The search here runs through 12 crystals of three elements, looking for a volume per atom of 15.294 Å³ within 0.400 Å³. Each candidate is calculated in turn with r2SCAN, using the unnamed plane-wave code. The mean atomic mass of every candidate is already known and is listed below.

```
candidate          mean atomic mass (u)
InCu3O2 (Cmme)                       56
ZrTiSn2 (Pmn2_1)                     94
CaHfN2 (I4_1/amd)                    62
NbPtRu2 (P4/mmm)                    123
TiAu7Pt (Imm2)                      180
Zr2TiSi2 (P4/mbm)                    57
Sc3V3N8 (P-6)                        29
Na3PO4 (I-42m)                       20
Ti2SiN (P6_3/mmc)                    34
Si2Ge3Sn (Cm)                        65
BaTiO3 (R-3)                         47
YGa3O6 (R3)                          39
```

A useful pattern holds for crystals of three elements in earlier results: a higher mean atomic mass mostly comes with a larger volume per atom.

To begin, Ti2SiN is calculated. Its volume per atom is 12.225 Å³. Since the value is below the target, Si2Ge3Sn follows, its mean atomic mass of 65 u being higher. It returns 23.577 Å³. Going by a straight line through the last two results, the target should sit at a mean atomic mass of about 42 u. Next comes YGa3O6 (39 u), giving 10.631 Å³. The last two points suggest, along a straight line, a mean atomic mass near 48 u. Among those left, BaTiO3 is closest at 47 u, and its result is 14.387 Å³. To bring the value up, a crystal with a higher mean atomic mass is chosen: Zr2TiSi2, at 57 u. It gives 17.687 Å³. A straight line through the last two results puts the target at a mean atomic mass of about 50 u. Of the candidates left, InCu3O2 comes nearest (56 u), and it gives 15.102 Å³. That matches the target of 15.294 Å³, so this crystal is the one sought.